The aim is to find which of 9 crystals with the cubic perovskite structure that contain fluorine has a lattice parameter a of 3.98 Å, within 0.02 Å. The lattice parameter a is calculated for one candidate at a time, with LDA in VASP. For all candidates, the mean atomic mass is known in advance. It is listed in the following table.

| candidate | mean atomic mass (u) |
|---|---|
| BaLiF3 | 40.3 |
| KAuF3 | 58.6 |
| CsCaF3 | 46.0 |
| NaMgF3 | 20.9 |
| KMnF3 | 30.2 |
| TlNiF3 | 64.0 |
| KMgF3 | 24.1 |
| KCaF3 | 27.2 |
| KZnF3 | 32.3 |

Earlier results for crystals with the cubic perovskite structure that contain fluorine point to a relation between mean atomic mass and lattice parameter a. A higher mean atomic mass mostly comes with a larger lattice parameter a. The search is guided by this relation. Beginning with NaMgF3, the calculated lattice parameter a is 3.81 Å. Since the result is too low, KZnF3 is chosen next for its higher mean atomic mass of 32.3 u. It yields 3.98 Å. KZnF3 meets the target of 3.98 Å with 3.98 Å. The search ends after two runs.